### Finding the biaxial strain in the (001) plane that gives Sn4TeSe2S5 (Cm) a chosen mean nearest-neighbour distance

The mean nearest-neighbour distance of Sn4TeSe2S5 (Cm) is to be brought to 2.6416 Å, within 0.0007 Å, by a suitable choice of biaxial strain in the (001) plane. The calculations use PET-MAD-S 1.6 in UPET 0.3.1. Runs are possible at 0, +0.75, +1.5 and +2.25 %, and not at any setting in between.

Starting at 0 %, the calculation gives 2.6362 Å. It is known that stretching a crystal usually moves its atoms apart. As the value obtained so far is too low, the search moves to +0.75 %, and the result there is 2.6402 Å. The last step went the right way but not far enough, so the next run is at +2.25 %, further on. It gives 2.6474 Å. Since the results at +0.75 % and +2.25 % are on opposite sides of the target, a run at +1.5 %, which lies in between, follows. It gives 2.6439 Å. The search ends without a match. The target, 2.6416 Å, lies between the results of the neighbouring settings +0.75 % and +1.5 %, and both miss it by more than the tolerance. The nearest is +0.75 % at 2.6402 Å, and linear interpolation places the target near +1.03 %.